# Effect of biaxial strain in the (0001) plane on the minimum direct gap of WS2 (P6_3/mmc)

At which biaxial strain in the (0001) plane does the minimum direct gap of WS2 (P6_3/mmc) reach 1.619 eV, within 0.030 eV? Calculations with PBE+D3(BJ) in GPAW answer this question. Runs are restricted to -1.5, 0, +1.5 and +3 %, and no intermediate settings can be computed.

The first run, at 0 %, gives 1.833 eV. One run leaves the direction open, and the value is too high. The second run, at +3 %, gives 1.469 eV. According to a straight line through the last two runs, about +1.8 % should meet the target. The run at +1.5 %, the closest setting, gives 1.638 eV. With 1.638 eV at +1.5 %, the target of 1.619 eV is met after three runs.